This search covered 12 crystals of space group Cm and sought a density of states near the Fermi level of 0.166 states/eV per atom, within 0.020 states/eV per atom. Each candidate was calculated individually with vdW-DF-cx using SIESTA. Values of the mean nearest-neighbour distance from earlier calculations were available for all candidates and are given below.

```
candidate  mean nearest-neighbour distance (Å)
VWMoS6                                    2.38
GaInSbN                                   2.22
WMoAs2P2                                  2.38
LaYC2I2                                   2.31
HfCu2SnO4                                 2.10
ReMoS4                                    2.40
TaVWP3                                    2.43
TiWS4                                     2.41
TaWTe2S2                                  2.55
AlInSbN                                   2.19
Pt3TeSe4S                                 2.51
TaNbWP3                                   2.49
```

The selection relied on a trend observed earlier for crystals of space group Cm: where the mean nearest-neighbour distance was larger, the density of states near the Fermi level was mostly higher as well.

1. For AlInSbN, calculated first, the density of states near the Fermi level came out as 0.239 states/eV per atom.
2. As the result was too high, HfCu2SnO4 followed, with a smaller mean nearest-neighbour distance of 2.10 Å. It gave 0.179 states/eV per atom.

This value fell within the tolerance, so the crystal was accepted and the search was concluded.